### PbS (rock salt): biaxial strain in the (001) plane for a specified minimum direct gap

At which biaxial strain in the (001) plane does PbS (rock salt) have a minimum direct gap of 0.432 eV, within 0.006 eV? This is determined with PBE calculations in VASP. Calculations can be set up at -1, -0.5, 0, +0.5 and +1 % and at no other settings.

A first calculation at 0 % yields 0.496 eV. The result exceeds the target. A second run at +1 %, to find the direction, gives 0.547 eV. The last two runs, joined by a straight line, meet the target at roughly −1.25 %. The next run is at −1 %: 0.434 eV. The target is met within the tolerance, which ends the search.